To find the biaxial strain in the (0001) plane that gives Mg4TeSe3 (R3m) a minimum direct gap of 1.51 eV within 0.01 eV, I ran RPBE calculations in VASP 6.6.1. Settings other than -3, -2, -1 and 0 % cannot be run.

I started at 0 %, which gives 1.64 eV.

With the first run at the limit of the range giving a value that was too high, every remaining setting lies on one side of it. Next in line was −1 %, which gave 1.60 eV.

A straight line through the last two runs reaches the target at about −3.3 %. The nearest available setting is −3 %, which gives 1.48 eV.

With the target between the results at −3 % and −1 %, the next setting is −2 %, giving 1.55 eV.

No setting reaches the target of 1.51 eV within the tolerance. The target lies between the results for −3 % and −2 %, which are neighbouring settings, but neither result is close enough. The closest is −3 %, at 1.48 eV. A straight line between the two results reaches 1.51 eV at about −2.6 %.